Among 11 crystals of three elements, we look for one with a density of 5.4 g/cm³, to within 0.1 g/cm³. Candidates are calculated one after another with PBE+D3(BJ)+U in VASP 6.6.1. The following table gives the known mean atomic mass for every candidate.

```
candidate  structure  mean atomic mass (u)
AlCuO2      P6_3/mmc                 30.63
ZnCdSe2         P3m1                 83.93
ZnHgS2           R3m                 82.52
ZnSn3O4         P4mm                 60.69
ZnSnO2          P4mm                 54.02
Mg4Se3S        P-43m                 45.77
ZnSiN2        Pna2_1                 30.37
HgZnTe2          R3m                130.29
MgSnO2          P4mm                 43.75
ZnHgSe2          R3m                105.98
AlAuO2      P6_3/mmc                 63.99
```

Guide for the search: in earlier results for crystals of three elements, a higher mean atomic mass mostly came with a higher density.

We start with ZnSn3O4 and obtain 5.9 g/cm³.

The value exceeds the target. A crystal with a lower mean atomic mass is next, ZnSnO2 with 54.02 u, and it gives 5.4 g/cm³.

Its value matches the target of 5.4 g/cm³ within the tolerance, so this is the crystal we were looking for.